### Matching a chosen density within crystals of three elements

The question is which of 10 crystals of three elements has a density of 5.608 g/cm³, to within 0.100 g/cm³. The density is calculated for one candidate at a time with LDA in SIESTA.

The mean atomic mass of every candidate is already known and is listed below.

| candidate | mean atomic mass (u) |
|---|---|
| GaInTe5 (I-4) | 118 |
| GaInSe2 (P-6m2) | 86 |
| InBSb2 (R3m) | 92 |
| CaCu2O2 (I4_1/amd) | 40 |
| NbW3Se8 (Pmm2) | 106 |
| TiAl3Pt (P3m1) | 65 |
| InBBi2 (R3m) | 136 |
| InBAs2 (R3m) | 69 |
| HgCdSe2 (R3m) | 118 |
| Ge6SnPb (P3m1) | 95 |

Previous results suggest that, for crystals of three elements, the density is mostly higher where the mean atomic mass is higher. Candidates are picked with this in mind.

A first run on HgCdSe2 returns a density of 7.005 g/cm³. Above target, hence a candidate with a lower mean atomic mass: GaInSe2, with 86 u, giving 5.571 g/cm³. That matches the target of 5.608 g/cm³. Search closed after two runs.